# Finding the pressure that gives Ga4As3P (P3m1) a desired volume per atom

The aim here is to find the pressure at which Ga4As3P (P3m1) has a volume per atom of 23.00 Å³ to within 0.10 Å³. We address this with GFN1-xTB in tblite 0.8.0. Runs are available at 0, 1.5, 3, 4.5 and 6 GPa and at no other settings.

Beginning at 0 GPa, we find 23.62 Å³.

The value so far is too high. Since pressure lowers the volume per atom, the next run moved to 3 GPa, which gave 22.52 Å³.

Following a straight line through the two most recent runs, we expect the target around 1.7 GPa. At 1.5 GPa, the nearest available setting, we obtain 23.04 Å³.

This meets the target of 23.00 Å³ within the tolerance, which concludes the search.